Out of 12 crystals of 5 elements we seek one whose bulk modulus is 80.35 GPa to within 6.00 GPa, computing the bulk modulus for one candidate at a time with PBEsol in GPAW. The table below summarises the mean nearest-neighbour distance for each candidate, taken from earlier calculations.

```
candidate       structure  mean nearest-neighbour distance (Å)
CsRbAgSbCl6         F-43m                                2.850
ZnBeGe2As2P2           C2                                2.265
KNaTaNbO6            Pmmm                                2.143
Mg3CdTe2SeS          Pmm2                                2.582
Mg2ZnCdSeS3          Amm2                                2.427
Cu2HgSiTe3S            Cm                                2.404
CdCuAgSiSe4           I-4                                2.399
MgZn2Al3Sb3Te3         Cm                                2.641
ZnBeGaCuS4            I-4                                2.185
AlGaIn2SeS3            Pm                                2.445
Mg2Ge2SbAs2P           C2                                2.448
BaSrHfTiO6          F-43m                                2.155
```

The choice of candidates is guided by a trend seen in earlier results for crystals of 5 elements: where the mean nearest-neighbour distance is larger, the bulk modulus is mostly lower.

We start with CdCuAgSiSe4. Its bulk modulus comes out as 64.33 GPa.

The value is too low, so the search turns to a smaller mean nearest-neighbour distance: ZnBeGe2As2P2, at 2.265 Å, gives 79.51 GPa.

This crystal is the one that was looked for, so the search ends here.